The search covers 11 crystals that contain carbon, looking for a maximum zone-centre phonon frequency without LO shift of 706.45 cm⁻¹ give or take 6.00 cm⁻¹. Each candidate is calculated in turn, with PET-OMAD-S in UPET 0.3.1.

The table lists the mean nearest-neighbour distance for each candidate, taken from earlier calculations.

```
candidate	structure	mean nearest-neighbour distance (Å)
HfSi3Ge2C2	P3m1	2.13
Zr4C3O	Cmmm	2.30
W6C5	C2/m	2.14
Ti2Ta4WC7	Cm	2.16
Zr2Nb3C2N3	Cm	2.20
Ta4WMoC6	P3m1	2.20
Ta3NbC4	P4/mmm	2.21
HfTiNbC3	I4mm	2.17
GaCN2	P6_3/mmc	1.48
Nb3V2CN4	Immm	2.11
Zr3Ta2C5	R-3m	2.26
```

Earlier results for crystals that contain carbon show that those with a larger mean nearest-neighbour distance mostly have a lower maximum zone-centre phonon frequency without LO shift. This guides the choice here, though the rule is drawn from crystals that contain carbon only. The search starts with HfSi3Ge2C2, whose maximum zone-centre phonon frequency without LO shift comes out at 794.39 cm⁻¹. Above the target, so the search moves to a larger mean nearest-neighbour distance. Zr2Nb3C2N3, with 2.20 Å, gives 641.66 cm⁻¹. A straight line through the last two results puts the target at a mean nearest-neighbour distance of about 2.17 Å. Of those left, HfTiNbC3 comes nearest (2.17 Å) and gives 696.88 cm⁻¹. Too low. The next candidate should have a smaller mean nearest-neighbour distance, so Ti2Ta4WC7 (2.16 Å) is tried. It gives 710.55 cm⁻¹. The crystal matches the target of 706.45 cm⁻¹, so no further crystals need checking.